The question is which of 11 crystals that contain platinum has a Debye temperature of 298.2 K, within 9.0 K. I calculated the Debye temperature one candidate at a time with PET-MAD-S 1.6 in UPET. From earlier calculations I already had the mean nearest-neighbour distance of each candidate:

| candidate | mean nearest-neighbour distance (Å) |
|---|---|
| PtWGe2 (Heusler) | 2.693 |
| Cs2PtCl6 (Fm-3m) | 2.635 |
| Sr2AgPt (R3m) | 2.961 |
| PtSbAs (P2_13) | 2.578 |
| HfPtGe (half-Heusler) | 2.651 |
| Pt5PbSb (P4/mmm) | 2.804 |
| Al3CuPt (P3m1) | 2.478 |
| AuPt (R-3m) | 2.822 |
| PtIrSi2 (P2_1/m) | 2.409 |
| Rb4TiPtF12 (P-3m1) | 2.143 |
| LaGaPt (P-62m) | 2.857 |

I chose the next candidate using a trend from earlier results: for crystals that contain platinum, a larger mean nearest-neighbour distance mostly means a lower Debye temperature.

First I calculated Al3CuPt and got 440.2 K.

Since the value is too high, the next choice is AuPt, whose mean nearest-neighbour distance is larger at 2.822 Å. The result is 176.8 K.

Linearly, the last two results point to a mean nearest-neighbour distance of about 2.663 Å. The nearest remaining crystal is HfPtGe with 2.651 Å. It comes out at 257.8 K.

A straight line through the last two results puts the target at a mean nearest-neighbour distance of about 2.566 Å. Of the candidates left, PtSbAs comes nearest with 2.578 Å, and it gives 298.3 K.

This crystal is the one I was searching for.